### Films that contain oxygen with a chosen electron affinity

The aim is to find, among 13 films that contain oxygen, a crystal whose electron affinity is 5.44 eV, to within 0.10 eV. Candidates are calculated one after the other using PBEsol+D3(BJ) in SIESTA 5.4.2. Before these calculations, all structures had been relaxed with PBEsol.

For each candidate, the band gap is known from earlier calculations:

| candidate | crystal structure | film | band gap (eV) |
|---|---|---|---|
| Sb2O3(001) | Pccn | 8.1 Å | 2.01 |
| NaAgO2(100) | C2/m | 11.2 Å | 0.55 |
| Mg3ZnO4(010) | C2/m | 6.0 Å | 1.59 |
| In2Ag3BiO6(010) | C2/m | 5.1 Å | 1.16 |
| SiGeO4(110) | I4_1md | 6.5 Å | 2.91 |
| SnO2(100) | I4/m | 10.7 Å | 0.81 |
| MgGeO3(100) | Pnma | 10.3 Å | 2.00 |
| Si2N2O(010) | Cmc2_1 | 8.3 Å | 3.01 |
| SiO2(110) | C222_1 | 4.4 Å | 5.66 |
| AlGaO3(11-20) | R3c | 7.3 Å | 2.22 |
| Al2O3(100) | C2/m | 5.8 Å | 4.17 |
| NaAlO2(11-20) | R-3m | 8.6 Å | 3.17 |
| GeO2(110) | rutile | 6.3 Å | 1.77 |

The choice here is guided by earlier results for films that contain oxygen, where a larger band gap has mostly come with a smaller electron affinity.

Starting with GeO2(110), the calculation gives 6.24 eV. That is above the target. Next comes SiGeO4(110), with a larger band gap of 2.91 eV, and it gives 5.46 eV. That matches 5.44 eV within the tolerance, so this crystal is the one sought, found after two runs.